The aim is to find the biaxial strain in the (001) plane at which Sr2SeSO2 (Cc) has a band gap of 1.254 eV, to within 0.010 eV. The runs use PBEsol in VASP 6.6.1. The available settings are 0, +1, +2 and +3 %, and no others.

The first run, at 0 %, gives 1.117 eV.

Too low on the first run, at the edge of the range. Only one direction is left to search. With +2 %, the result is 1.253 eV. That matches 1.254 eV within the tolerance, so no more runs are needed.